**Finding the biaxial strain in its plane at which Zr2Se3S (single layer) reaches a given film height**

Consider Zr2Se3S (single layer). Calculations with PBEsol in VASP 6.6.1 are used to find the biaxial strain in its plane at which its film height equals 3.149 Å, to within 0.010 Å. In this exercise the calculations can be carried out only at the settings -3, -1.5, 0, +1.5 and +3 %, so the answer must be chosen from among these values.

The first run, at -1.5 %, gives 3.249 Å. This is too high, and a single run does not tell us which way to go, so we make a second run at +1.5 %. It gives 3.148 Å. This falls within the tolerance, and with it the search ends after two runs in all. An interpolation between the runs places the exact value of 3.149 Å at about +1.47 %.